Which of 10 films that contain bromine has an ionisation energy of 6.5 eV, within 0.1 eV? The search answers this by calculating one candidate at a time with HSE06@PBE in GPAW 26.7.0. The crystal structures had been relaxed with PBEsol before these calculations. Earlier calculations give the band gap for every candidate. They are listed below.

| candidate | crystal structure | film | band gap (eV) |
|---|---|---|---|
| Si4Br(111) | – | 13 Å, H-capped, Br at the surface | 1.5 |
| LiBr(001) | – | 14 Å, Li at the surface | 6.1 |
| CsSrBr3(100) | Pnma | 8.4 Å | 5.4 |
| Cs2NaBr3(11-20) | P-3m1 | 7.1 Å | 4.7 |
| K2BrCl(11-20) | R-3m | 4.5 Å | 5.4 |
| Si3GeBr(010) | – | 13 Å, H-capped, Br at the surface | 1.1 |
| CsRbSiI5Br(010) | Imm2 | 4.0 Å | 1.9 |
| Li4BrCl3(010) | C2/m | 9.1 Å | 5.9 |
| Cs3I2Br(110) | P4/mmm | 6.3 Å | 4.6 |
| RbInBr4(010) | P2_1/c | 3.6 Å | 3.6 |

The choice of candidates is guided by earlier results. For films that contain bromine, those with a larger band gap mostly have a higher ionisation energy.

Candidate 1 is Si3GeBr(010), with an ionisation energy of 5.6 eV.

The result is too low. So the search turns to a larger band gap. The choice is RbInBr4(010), at 3.6 eV. Its result is 7.2 eV.

This is above the target. The next crystal is CsRbSiI5Br(010), whose band gap of 1.9 eV is smaller. It gives 6.1 eV.

The band gap of the wanted crystal is expected between 1.9 eV and 3.6 eV. This follows from the results so far and the rule used in the search. No untried candidate falls between these values. The search closes after three runs. The nearest result is that of CsRbSiI5Br(010), at 6.1 eV.